This search looks for the thickness of a film with (001) faces that brings the work function of TiCoSi (Pnma) to 3.725 eV. A deviation of up to 0.003 eV is accepted. All runs use PBE in VASP. Runs were possible only at the settings 3.4, 6.9, 10.3 and 13.8 Å.

A first calculation at 6.9 Å returns 3.817 eV.
The value is too high. A single run cannot show the trend, so we also run at 13.8 Å. That gives 3.727 eV.
The result falls within the tolerance. In total, the search took two runs.